This search looks for the share of Ti replaced by Nb that brings the volume per atom of TiAl3 (Cu3Au type) to 15.43 Å³, within 0.01 Å³, using PBEsol in GPAW. Calculations are available at 0, 25, 50, 75 and 100 % and at no other settings.

Starting at 50 %: 15.54 Å³.
The result lies above the target, so a second run at 100 % is needed to find the direction. It gives 15.63 Å³.
The last change moved away from the target, so 25 %, on the other side, is next and gives 15.49 Å³.
Right direction, but too short a step. Going further, to 0 %, gives 15.43 Å³.
This is within the tolerance, so the search ends.